The task is to find the strain along [100] under uniaxial stress at which MgZn3O4 (Amm2) has a transverse strain of 0.897 %, within 0.090 %, using PBEsol in VASP 6.6.1. Calculations are available only at the following settings: -2, -1, +1 and +2 %.

The search begins at +2 %, with a result of -0.945 %.
The result is too low, and because a crystal that is stretched in one direction usually shrinks across it, the next setting is +1 %. It yields -0.477 %.
Drawing a straight line through the last two results puts the target near -1.9 %. At -2 %, the nearest setting, the value is 0.919 %.
The target of 0.897 % is thus met within the tolerance, and the search stops here.

The table lists each of these runs in sequence.

| strain (%) | transverse strain (%) |
|---|---|
| 2 | -0.945 |
| 1 | -0.477 |
| -2 | 0.919 |